Search among crystals of space group P1 for a wanted formation energy

We searched 12 crystals of space group P1 for one with a formation energy of -2.30 eV/atom, within 0.09 eV/atom, calculating the formation energy of each candidate in turn with PBEsol in SIESTA.

The known mean atomic mass of each candidate is given below.

| candidate | mean atomic mass (u) |
|---|---|
| Si4Ge6SnPb | 73 |
| Si3GeSeN4O | 31 |
| Ga2HgS4 | 67 |
| ZrZnCu2Se3S | 69 |
| Ga3In3As5P | 80 |
| Na3LiB4O8 | 15 |
| Mg2WMoH4O10 | 27 |
| Mg2Zn5CdO8 | 38 |
| SiGe3N4O2 | 33 |
| LuScSiGeO7 | 39 |
| SiGeSnO6 | 35 |
| Cd2GeSnP4 | 68 |

We used a trend seen in earlier results for crystals of space group P1: a higher mean atomic mass mostly went with a higher formation energy.

The first candidate was SiGeSnO6, whose formation energy came out at -1.83 eV/atom. The result was above the target, and we moved to a lower mean atomic mass with Si3GeSeN4O (31 u), which gave -1.14 eV/atom. Si3GeSeN4O did not follow the rule of thumb, and its result ended further from the target. The mean atomic mass therefore did not fully decide the outcome, and we carried on. Since the value was too high, the next candidate had a lower mean atomic mass. This was Na3LiB4O8, with a mean atomic mass of 15 u, and it gave -2.33 eV/atom. That result matched -2.30 eV/atom within the tolerance, so the search stopped after three runs.